# Step by step: screening crystals of space group R3m for their band gap

Using HSE06 in VASP 6.6.1, we calculate the band gap of one candidate at a time, looking among 12 crystals of space group R3m for one that gives 1.4 eV within 0.1 eV. The geometry of each crystal comes from an earlier relaxation with PBEsol, a separate method.

Before starting, it helps to list what we already know: the mean atomic mass of every candidate.

\begin{tabular}{lr}
\hline
candidate & mean atomic mass (u) \\
\hline
Al4GaSb5 & 78.6 \\
MgZn4Se2S3 & 54.0 \\
ZnBeS2 & 34.6 \\
HgPbTeSe & 153.6 \\
GaCuTeS & 73.2 \\
ScInSeS & 67.7 \\
AlB4As4N & 38.4 \\
CdPbTeSe & 131.5 \\
Si2Ge3 & 54.8 \\
Mg4CdTe5 & 84.8 \\
MgS & 28.2 \\
ScGaHgO4 & 54.2 \\
\hline
\end{tabular}

Among crystals of space group R3m, earlier results show that the band gap is mostly smaller when the mean atomic mass is higher. This guides our choice of candidate.

Our first calculation is for GaCuTeS, with a result of 1.0 eV. Too low. The next candidate should have a lower mean atomic mass, so we take ScInSeS, at 67.7 u, and get 0.5 eV. For ScInSeS the value went the wrong way, which the rule of thumb did not predict. This shows the mean atomic mass is only part of the story, and the search continues. To bring the value up toward the target, we try AlB4As4N, with a lower mean atomic mass of 38.4 u. The result is 1.5 eV. This is within the tolerance of the target, so this crystal is the one we were looking for.